Which of the 9 crystals with the zinc-blende structure has a minimum direct gap within 0.200 eV of 4.897 eV? I calculated the candidates in turn with B3LYP, using Quantum ESPRESSO. These values refer to structures relaxed beforehand with PBEsol.

The mean atomic mass of each candidate is already known and is listed below.

```json
[
  {"candidate": "SiC", "mean atomic mass (u)": 20.0},
  {"candidate": "CuI", "mean atomic mass (u)": 95.2},
  {"candidate": "CdO", "mean atomic mass (u)": 64.2},
  {"candidate": "BP", "mean atomic mass (u)": 20.9},
  {"candidate": "ZnO", "mean atomic mass (u)": 40.7},
  {"candidate": "MgO", "mean atomic mass (u)": 20.2},
  {"candidate": "CuBr", "mean atomic mass (u)": 71.7},
  {"candidate": "CuCl", "mean atomic mass (u)": 49.5},
  {"candidate": "ZrC", "mean atomic mass (u)": 51.6}
]
```

Earlier results for crystals with the zinc-blende structure show that those with a higher mean atomic mass mostly have a smaller minimum direct gap, and this is used to guide the choice of candidates.

1. The first candidate is MgO, with a calculated minimum direct gap of 5.649 eV.
2. That is too high, so the next candidate should have a higher mean atomic mass: ZnO, at 40.7 u. It gave 2.654 eV.
3. Draw a straight line through the last two points. It reaches the target at a mean atomic mass of roughly 25.3 u. BP, at 20.9 u, is the closest match left. It gives 4.927 eV.

That matches the target of 4.897 eV, so this crystal is the one looked for.